Among 15 crystals that contain indium, we seek one whose volume per atom equals 25.63 Å³ within 0.70 Å³, evaluating the candidates one after another with r2SCAN in VASP 6.6.1.

The following table collects the mean atomic mass, which is known in advance for all candidates.

| candidate | structure | mean atomic mass (u) |
|---|---|---|
| InTe | Immm | 121.2 |
| AlGaIn3P5 | C222_1 | 59.6 |
| In2CdSeS3 | P1 | 73.9 |
| In2Ag3Au | Pm | 125.0 |
| Ga3InAs4 | Pm-3m | 78.0 |
| ZnIn2Te2Se2 | Fmm2 | 101.2 |
| ZnIn2SnSb4 | I-42m | 112.6 |
| Ga2InAsP2 | Cc | 65.2 |
| ScGa2InSe6 | P-3m1 | 77.3 |
| GaIn2Bi2P | I-4m2 | 124.7 |
| Al7InN8 | Cmmm | 26.0 |
| In2S3 | R-3c | 65.2 |
| Nb4InC3 | P6_3/mmc | 65.3 |
| AlGaIn2As2N2 | Pm | 63.0 |
| CaIn2 | cubic Laves | 89.9 |

Earlier results for crystals that contain indium show that those with a higher mean atomic mass mostly have a larger volume per atom, and this guided the choice of candidates.

For the first candidate, ZnIn2SnSb4, the calculation gives 33.40 Å³. Since the result lies above the target, we turn to a crystal with a lower mean atomic mass, namely Ga3InAs4 (78.0 u), which yields 20.06 Å³. From the last two results, a linear estimate suggests a mean atomic mass of about 92.4 u. Among the remaining crystals, CaIn2 (89.9 u) lies nearest and gives 26.98 Å³. The guiding rule, applied to the results gathered so far, narrows the mean atomic mass of the wanted crystal to the range from 78.0 u to 89.9 u. None of the candidates left to try falls within it, so the screening stops short of its aim, the nearest value being the 26.98 Å³ found for CaIn2.